To find which of 16 crystals of four elements reached a minimum direct gap of 1.132 eV, within 0.100 eV, candidates were calculated singly with PBE in GPAW 26.7.0. The structures used here had first been relaxed with LDA.

Before the search, the mean atomic mass was on hand for all candidates:

```json
[
  {"candidate": "Y6ScInN8", "structure": "C2/m", "mean atomic mass (u)": 50},
  {"candidate": "Os2P2NCl", "structure": "Pc", "mean atomic mass (u)": 82},
  {"candidate": "Y2Ni2SiTe", "structure": "R3m", "mean atomic mass (u)": 75},
  {"candidate": "YTaSi2O8", "structure": "I-4m2", "mean atomic mass (u)": 38},
  {"candidate": "Cs2RbTaS8", "structure": "I-42m", "mean atomic mass (u)": 66},
  {"candidate": "ZrTiPb2O6", "structure": "P4/mmm", "mean atomic mass (u)": 65},
  {"candidate": "BaSrZr2O6", "structure": "Pmm2", "mean atomic mass (u)": 50},
  {"candidate": "Cs2RbTaSe8", "structure": "I-42m", "mean atomic mass (u)": 97},
  {"candidate": "KLaTi2O6", "structure": "P4/mmm", "mean atomic mass (u)": 37},
  {"candidate": "B3SbAsP", "structure": "P3m1", "mean atomic mass (u)": 43},
  {"candidate": "TaPb2BiO6", "structure": "Fm-3m", "mean atomic mass (u)": 90},
  {"candidate": "NaTi2BiO6", "structure": "P4mm", "mean atomic mass (u)": 42},
  {"candidate": "YZn3As2P", "structure": "P-6m2", "mean atomic mass (u)": 67},
  {"candidate": "ScAl2InN4", "structure": "P3m1", "mean atomic mass (u)": 34},
  {"candidate": "BaHf2PbO6", "structure": "P4/mmm", "mean atomic mass (u)": 80},
  {"candidate": "HgPbTeSe", "structure": "P3m1", "mean atomic mass (u)": 154}
]
```

Among crystals of four elements, a higher mean atomic mass had mostly gone together with a smaller minimum direct gap in earlier results. The search made use of this. First came YZn3As2P, and its minimum direct gap turned out to be 0.841 eV. Too low, and the search moved to a lower mean atomic mass, choosing ZrTiPb2O6 (65 u), which gave 1.643 eV. Since the value was above the target, Cs2RbTaS8 was tried next, with a higher mean atomic mass of 66 u. The result was 1.183 eV. That was close enough to 1.132 eV, so this crystal was the one the search had been looking for. It took three runs.